For Zn5CdSeS5 (P3m1), a density of 4.32 g/cm³ is targeted, with a tolerance of 0.01 g/cm³. The biaxial strain in the (10-10) plane is varied, and each setting is calculated with PET-OMat-S in UPET. The available runs cover the settings -1.6, -0.8, 0, +0.8 and +1.6 %. No other setting can be run.

At −0.8 %, the result is 4.37 g/cm³. The value obtained so far was too high. It is known that stretching a crystal usually lowers its density. The next run therefore used 0 %, on the side this points to. It gave 4.33 g/cm³. The result meets the target of 4.32 g/cm³ within the tolerance. No further run is needed, and the search ends after two runs.